## Which of the crystals that contain oxygen reaches a given band gap

The question here is which of 11 crystals that contain oxygen reaches a band gap of 5.1 eV, within 0.2 eV. Candidates are calculated one after the other with HSE06+D3(BJ), using VASP. The calculations use structures that had first been relaxed with PBEsol. Below, the candidates are listed with their mean atomic mass, which did not need to be calculated for the search.

<table>
<tr><th>candidate</th><th>mean atomic mass (u)</th></tr>
<tr><td>Ca2SO (P4/mmm)</td><td>32.05</td></tr>
<tr><td>MgO (wurtzite)</td><td>20.15</td></tr>
<tr><td>CuO (P4_2/mmc)</td><td>39.77</td></tr>
<tr><td>Ga2O3 (R-3c)</td><td>37.49</td></tr>
<tr><td>K3AuO (Pm-3m)</td><td>66.05</td></tr>
<tr><td>KBe2BO3F2 (R-3c)</td><td>17.10</td></tr>
<tr><td>SiGeN2O (P2_1)</td><td>28.95</td></tr>
<tr><td>GeO2 (Pbcn)</td><td>34.88</td></tr>
<tr><td>Si2As3PO14 (P1)</td><td>26.79</td></tr>
<tr><td>CdGeO3 (R-3c)</td><td>46.61</td></tr>
<tr><td>SnPb3O8 (Immm)</td><td>72.36</td></tr>
</table>

Among crystals that contain oxygen, earlier results suggest that the band gap mostly falls as the mean atomic mass rises. The search uses this to choose the next candidate. First, K3AuO is calculated. Its band gap is 1.5 eV. That is below the target. The next candidate therefore has a lower mean atomic mass: Ga2O3, at 37.49 u, which gives 4.6 eV. Drawing a straight line through the last two points gives a mean atomic mass of roughly 32.88 u for the target, and the nearest remaining candidate, Ca2SO (32.05 u), yields 3.5 eV. The result for Ca2SO moved away from the target, against the rule of thumb. So the mean atomic mass is not all that counts, and the search continues. To bring the result up, the search picks a crystal with a lower mean atomic mass: MgO (20.15 u). It gives 5.1 eV. With this result the search is complete. It took four runs in total.